For RuOsAs4 (P2/m), we look for the strain along [001] under uniaxial stress that brings the maximum zone-centre phonon frequency without LO shift to 295.65 cm⁻¹, within 0.70 cm⁻¹. Each run uses PBE in GPAW 26.7.0. The runs are limited to -1.5, -0.75, 0, +0.75 and +1.5 %, and nothing in between.

At 0 %, our first calculation gives 302.44 cm⁻¹.

We need a lower value but can't tell the direction from one run, so we check +1.5 %. It gives 295.73 cm⁻¹. We are within the tolerance now, so we can stop. In total it takes two runs.